### Search over pressure for a target maximum zone-centre phonon frequency without LO shift of SrTiO3 (cubic perovskite)

The aim is a maximum zone-centre phonon frequency without LO shift of 707.41 cm⁻¹ for SrTiO3 (cubic perovskite), within 1.00 cm⁻¹, and the pressure needed for it is determined by calculation (rigid-ion Morse, LAMMPS 22 Jul 2025). Only the settings 0, 1.5, 3 and 4.5 GPa are available for the runs.

A first run was made at 0 GPa, giving 689.12 cm⁻¹. The first run was made at an end of the available range, and the value obtained was too low. Only settings on one side therefore remain, and 1.5 GPa is used next. A value of 698.24 cm⁻¹ is obtained. According to a straight line through the last two points, the target lies at about 3.0 GPa. A run at the nearest setting, 3 GPa, yielded 707.21 cm⁻¹. This agrees with the target of 707.41 cm⁻¹ within the tolerance. The search is therefore completed, after three runs.